Search among crystals of three elements for a crystal with a set elastic constant C12

The question addressed is which of 14 crystals of three elements has an elastic constant C12 of 97.40 GPa, within 5.00 GPa. The elastic constant C12 is calculated one candidate at a time with PET-OMAD-S in UPET. The following table lists the mean nearest-neighbour distance of the candidates, taken from earlier calculations.

| candidate | structure | mean nearest-neighbour distance (Å) |
|---|---|---|
| InB3P4 | R3m | 2.0363 |
| Si3Sn3N8 | R3 | 1.8067 |
| GePbP2 | I-42d | 2.4681 |
| ScAlSb2 | R3m | 2.7014 |
| CuPtMo6 | Pm-3 | 2.4769 |
| Zn2CdSe3 | P3m1 | 2.4679 |
| Cs4HgP2 | R-3m | 3.0468 |
| GaHgSe2 | R-3m | 2.7150 |
| Na4MgCu | I422 | 3.0490 |
| Ga2In5N7 | R3m | 2.0710 |
| La3C2I | P-3m1 | 2.7501 |
| CaAl2Te4 | P-42m | 2.6943 |
| Si2Sn3Pb3 | P3m1 | 2.7461 |
| ZnGeO3 | R-3 | 1.9023 |

Among crystals of three elements, a larger mean nearest-neighbour distance has mostly been found together with a lower elastic constant C12 in earlier results. The choice of the next candidate is guided by this. A first calculation was made for GePbP2, giving 63.17 GPa. Since the result was too low, Ga2In5N7 was chosen next for its smaller mean nearest-neighbour distance of 2.0710 Å. A value of 97.02 GPa was obtained. The result matches the target, 97.40 GPa, and this crystal is accepted. The search is completed after two runs.